Which of 8 crystals with the wurtzite structure had a minimum direct gap of 1.937 eV, within 0.100 eV? To find out, we calculated the minimum direct gap of one candidate at a time, using WC in GPAW. We did not relax the structures in this step. They had already been relaxed with PBE. We already had the mean atomic mass of all candidates, as shown in the table below.

| candidate | mean atomic mass (u) |
|---|---|
| GaN | 41.87 |
| CdTe | 120.00 |
| SiC | 20.05 |
| ZnS | 48.72 |
| ZnSe | 72.18 |
| BN | 12.41 |
| ZnO | 40.69 |
| AlN | 20.49 |

Our choice was guided by earlier results for crystals with the wurtzite structure. In those, a higher mean atomic mass had mostly come with a smaller minimum direct gap.

We began with CdTe and obtained a minimum direct gap of 0.492 eV.

Too low. We moved to a crystal with a lower mean atomic mass and chose ZnSe, at 72.18 u. Its result was 1.038 eV.

The last value was too low, so we looked for a lower mean atomic mass. With 48.72 u, ZnS fit, and it gave 1.889 eV.

The value lay within the tolerance, so this crystal was the one, and the search was complete after three runs.